Question: at which thickness of a film with (10-11) faces does the mean nearest-neighbour distance of NbB2 (P6/mmm) reach 1.9078 Å, within 0.0030 Å? Answered by calculations with PBEsol in the unnamed code. Only the settings 4.2, 8.3, 12.5 and 16.6 Å are available for calculation.

Run 1 (12.5 Å): 1.9667 Å. The value is too high. One run does not give the direction, so a second run follows at 16.6 Å: 1.9724 Å. Going the other way, to 8.3 Å: 1.9484 Å. The last step went the right way but not far enough, so 4.2 Å, further on, is next. It gives 1.9082 Å. This is within the tolerance, and the search ends.